Using LDA in GPAW 26.7.0, we calculate the density of 12 crystals of space group R-3c that contain oxygen one at a time until one reaches 7.610 g/cm³, within 0.200 g/cm³.

The following list gives the known mean atomic mass for all candidates.

| candidate | mean atomic mass (u) |
|---|---|
| LaCoO3 | 49.17 |
| Al2O3 | 20.39 |
| AlBiO3 | 56.79 |
| YScO3 | 36.37 |
| AlGaO3 | 28.94 |
| In2O3 | 55.53 |
| LuBO3 | 46.76 |
| Ga2O3 | 37.49 |
| GaBO3 | 25.71 |
| YCoO3 | 39.17 |
| AlInO3 | 37.96 |
| TaAgO3 | 67.36 |

Earlier results for crystals of space group R-3c that contain oxygen show that those with a higher mean atomic mass mostly have a higher density, and we use this to guide the choice of the next candidate.

1. The first candidate is LuBO3, whose density comes out at 7.136 g/cm³.
2. That is too low, so the next candidate should have a higher mean atomic mass: LaCoO3, with 49.17 u, which gives 7.740 g/cm³.

This is the crystal we were looking for, so the search ends here after two runs.